# Locating a chosen ionisation energy among films that contain arsenic

Among 15 films that contain arsenic, we look for one whose ionisation energy comes to 5.165 eV, allowing 0.030 eV. The ionisation energy is obtained with r2SCAN in VASP, candidate by candidate. Geometries were taken from an earlier relaxation with PBEsol. For every candidate the band gap is already known from earlier calculations. The table below collects these values.

| candidate | crystal structure | film | band gap (eV) |
|---|---|---|---|
| LiAsSe2(110) | C2/m | 5.4 Å | 0.486 |
| Al2AsP(010) | Pmc2_1 | 20.4 Å | 1.701 |
| Ga3As2P(10-10) | P6_3mc | 10.2 Å | 1.266 |
| B6As(10-11) | R-3m | 9.7 Å | 0.317 |
| AlGaInAs3(010) | Imm2 | 8.2 Å | 1.268 |
| AlGaSbAs(11-20) | P3m1 | 4.2 Å | 1.853 |
| AgAsPI(110) | Pmm2 | 5.5 Å | 0.546 |
| As2Te2S(010) | Cm | 3.9 Å | 1.488 |
| Al2GaAsP2(100) | Imm2 | 11.7 Å | 1.421 |
| GaIn4As5(11-20) | R3m | 8.5 Å | 1.246 |
| Ga2In3SbAs4(100) | Imm2 | 8.5 Å | 1.057 |
| SrCd2SbAs(11-20) | – | 9 Å, As at the surface | 0.856 |
| Al5As3P2(100) | Imm2 | 7.9 Å | 1.575 |
| Al5AsP2N2(11-20) | R3m | 7.1 Å | 1.668 |
| Ga2SbAs(11-20) | R3m | 6.3 Å | 0.162 |

For films that contain arsenic, earlier results link a larger band gap to a higher ionisation energy in most cases. The choice of the next candidate follows this rule.

We begin with As2Te2S(010), which gives 5.542 eV. With the last value too high, Ga2In3SbAs4(100) is taken next, as its band gap (1.057 eV) is smaller. The calculation yields 4.946 eV. According to a straight line through the two most recent results, the target corresponds to a band gap of about 1.215 eV. Of the crystals not yet calculated, GaIn4As5(11-20), with 1.246 eV, lies nearest, and it gives 5.164 eV. With this result inside the tolerance, the search among the crystals stops here.